## Crystals of three elements: a search by minimum direct gap

Our task is to find, among 11 crystals of three elements, a crystal whose minimum direct gap is 1.99 eV, within 0.08 eV. We use LDA in SIESTA and calculate one candidate after another. Earlier calculations give us the volume per atom of every candidate, listed here:

```json
[
  {"candidate": "LiAsO2", "structure": "P3m1", "volume per atom (Å³)": 12.7},
  {"candidate": "MgAl2O4", "structure": "R3m", "volume per atom (Å³)": 9.2},
  {"candidate": "Zr3HfSe8", "structure": "P-43m", "volume per atom (Å³)": 23.0},
  {"candidate": "ZnSnN2", "structure": "Pna2_1", "volume per atom (Å³)": 13.2},
  {"candidate": "MgHg2S3", "structure": "P3m1", "volume per atom (Å³)": 24.2},
  {"candidate": "Sn2IF3", "structure": "Cmcm", "volume per atom (Å³)": 20.8},
  {"candidate": "LiNbO2", "structure": "P6_3/mmc", "volume per atom (Å³)": 9.2},
  {"candidate": "Mg3Zn2S5", "structure": "I4/mmm", "volume per atom (Å³)": 16.5},
  {"candidate": "CaZn2As2", "structure": "P-3m1", "volume per atom (Å³)": 19.7},
  {"candidate": "KMgBi", "structure": "P4/nmm", "volume per atom (Å³)": 31.5},
  {"candidate": "GaCuTe2", "structure": "I-42d", "volume per atom (Å³)": 26.7}
]
```

Earlier results tell us something useful about crystals of three elements: when the volume per atom is larger, the minimum direct gap is mostly smaller. This guides which candidate we pick. The first candidate is MgHg2S3, which gives 0.35 eV. That is too low, so next we try a crystal with a smaller volume per atom: Mg3Zn2S5, whose volume per atom is 16.5 Å³. It gives 1.35 eV. A linear estimate based on the last two results points to a volume per atom of about 11.6 Å³. We pick LiAsO2, whose volume per atom of 12.7 Å³ is nearest among the remaining crystals, and get 2.02 eV. So this is the crystal we were looking for, and the search stops here after three runs.